At which biaxial strain in its plane does the mean nearest-neighbour distance of Nb2PdTe6 (single layer) come to 2.7085 Å, give or take 0.0004 Å? We answer this with PET-OMAD-S runs in UPET 0.3.1. The available settings are limited to -1.5, -0.75, 0, +0.75 and +1.5 %, and the answer must be sought among these.

We started at 0 % and got 2.7119 Å.

The value so far is too high. Since stretching a crystal usually moves its atoms apart, the next run uses −0.75 %, which gives 2.7100 Å.

From a straight line through the two latest results, the target should be near −1.34 %. At −1.5 %, the closest option, the result is 2.7086 Å.

Close enough to 2.7085 Å, so we're done.